# Finding a desired band gap among crystals of space group P4/nmm that contain oxygen

We look among 11 crystals of space group P4/nmm that contain oxygen for one with a band gap of 2.428 eV, within 0.080 eV. The band gap is calculated for one candidate at a time, with PBE in GPAW 26.7.0. The table lists the formation energy of each candidate, taken from earlier calculations.

```
candidate   formation energy (eV/atom)
MgZn2SiO5                        −2.06
SrCuOF                           −1.99
Hg3SiO5                          −1.03
LaHO                             −2.19
Zn3SiO5                          −1.75
BaNaZrBiO6                       −2.19
MoO3                             −1.92
P2Te2O                            0.09
YZnAsO                           −1.83
WMoO6                            −2.04
Cd3SiO5                          −1.61
```

Earlier results for crystals of space group P4/nmm that contain oxygen show that a higher formation energy mostly goes with a smaller band gap. This guides the choice.

First, MoO3: the band gap is 0.000 eV.

Below the target, the search moves to a lower formation energy and takes LaHO (−2.19 eV/atom). This gives 2.422 eV.

This is the crystal sought. In total, two runs were made.